For NbWTeSe3 (P3m1), we look for the biaxial strain in the (0001) plane that gives a density of states near the Fermi level of 0.594 states/eV per atom, to within 0.006 states/eV per atom. Each run is a PBE+D3(BJ) calculation in GPAW. We can carry out runs at 0, +0.75, +1.5 and +2.25 % and at no other settings.

We begin at 0 % and obtain 0.680 states/eV per atom.

Starting at an end of the range gave a value that was too high. That leaves a single direction to search in, and the next choice is +1.5 %. It yields 0.595 states/eV per atom. This result lies within the tolerance, which completes the search.